At what biaxial strain in the (001) plane does the volume per atom of KNbO3 (cubic perovskite) reach 12.907 Å³, within 0.020 Å³? We answer this with PBEsol calculations in GPAW. The calculations can be done at 0, +0.75, +1.5 and +2.25 %. No other settings are available.

We start at 0 %. The result is 12.605 Å³. With the value too low, we look to what we know: stretching a crystal usually gives it more volume. This points to +1.5 %, which gives 12.916 Å³. That is within the tolerance, so the search stops here. For exactly 12.907 Å³, we would need about +1.457 %, by interpolation between the runs.